This section finds the share of Al replaced by B giving AlInSbP (P3m1) a lattice parameter a of 4.09 Å, within 0.03 Å, using PBEsol calculations in VASP. No runs are provided outside the set 0, 33.3, 66.7 and 100 %.

A first calculation at 66.7 % gives 4.01 Å.

The result is too low. A second point at 0 % is needed to establish the direction. It gives 4.25 Å.

From the last two points, a straight line predicts the target at about 44 %. Running at 33.3 %, the nearest available value, gives 4.14 Å.

No setting reaches the target. 33.3 % and 66.7 % are neighbouring settings whose results bracket 4.09 Å, but neither lies within the tolerance. The closest is 33.3 %, with 4.14 Å. Linear interpolation between the two results reaches 4.09 Å at about 46 %.

For reference, the complete list of runs follows, ordered by time of execution.

| share replaced (%) | a (Å) |
|---|---|
| 66.7 | 4.01 |
| 0 | 4.25 |
| 33.3 | 4.14 |